The question is which of 11 crystals of space group I-4m2 that contain selenium has a band gap of 0.512 eV, to within 0.090 eV. The band gap is calculated for one candidate at a time with VASP at the PBEsol level. The mean nearest-neighbour distance of every candidate is already known from previous calculations. The values are as follows.

| candidate | mean nearest-neighbour distance (Å) |
|---|---|
| Mg7Se2S5 | 2.4685 |
| Al2AgAsSe2 | 2.4627 |
| SnPbSeS | 2.9133 |
| MgCd2Se3 | 2.6035 |
| Ga2AgAsSe2 | 2.4712 |
| ZrTiSe4 | 2.5587 |
| In2AgAsSe2 | 2.6126 |
| ZnCd2Te2Se | 2.6467 |
| Zn2BeSeS2 | 2.2522 |
| CdPb4Se5 | 2.8524 |
| LiIn2BiSe2 | 2.6292 |

Which candidate to try is decided with reference to crystals of space group I-4m2 that contain selenium, for which earlier work shows that a larger mean nearest-neighbour distance is mostly accompanied by a smaller band gap.

1. The first candidate is SnPbSeS, whose band gap comes out at 0.000 eV.
2. As the result falls short of the target, the next candidate should have a smaller mean nearest-neighbour distance. ZnCd2Te2Se, with 2.6467 Å, yields 0.567 eV.

This crystal therefore meets the requirement, and the search is complete.